The question was at which thickness of a film with (10-10) faces the electron affinity of CdSe (wurtzite) reached 4.307 eV, within 0.040 eV. I answered it with calculations using HSE06 in VASP 6.6.1. Before these runs, the structures had already been relaxed with r2SCAN. The calculations could only be run at 3.8, 7.6, 11.4 and 15.2 Å.

At 7.6 Å, the first result was 4.051 eV. The result fell short of the target, and I did not yet know which way to go, so I ran 11.4 Å next to find out. It gave 4.218 eV.

Still not far enough, though the direction was right, so I continued to 15.2 Å. That gave 4.331 eV. With that run inside the tolerance, the search was complete after three runs.